Searching crystals that contain boron for a given minimum direct gap

Find which of 15 crystals that contain boron has a minimum direct gap within 0.200 eV of 5.296 eV. Each candidate is calculated in turn, using mBJ in VASP. Before these calculations, the structures were relaxed with r2SCAN. The mean atomic mass, already known for each candidate, is listed below.

| candidate | structure | mean atomic mass (u) |
|---|---|---|
| Al2GaB2As5 | Imm2 | 52 |
| HgPb2B2O6 | R-3m | 67 |
| YSc4BN6 | P2/m | 30 |
| In2BN3 | P6_3mc | 47 |
| Ba2HgB2O6 | R-3m | 54 |
| Cu2B2SeS3 | C2 | 40 |
| Al3B2P5 | R3m | 26 |
| B3SbAsP | Cm | 43 |
| B6AsP5 | Cm | 25 |
| LiGeBO4 | I-4 | 22 |
| CuBSe2 | I-42d | 58 |
| LiSiBO4 | I-4 | 16 |
| AlIn2BN4 | Cm | 40 |
| Al5BN6 | P3m1 | 19 |
| ScAlBN3 | P3m1 | 21 |

In earlier results for crystals that contain boron, the mean atomic mass and minimum direct gap mostly move in opposite directions, a higher mean atomic mass going with a smaller minimum direct gap. This shapes the choice.

1. The first candidate is CuBSe2. Its minimum direct gap comes out at 1.983 eV.
2. The result is too low, so a crystal with a lower mean atomic mass comes next: Cu2B2SeS3, with a mean atomic mass of 40 u. It gives 2.147 eV.
3. The value is too low. Moving to a lower mean atomic mass, Al5BN6 (19 u) gives 5.182 eV.

The result agrees with the target of 5.296 eV within the tolerance, so this is the crystal sought.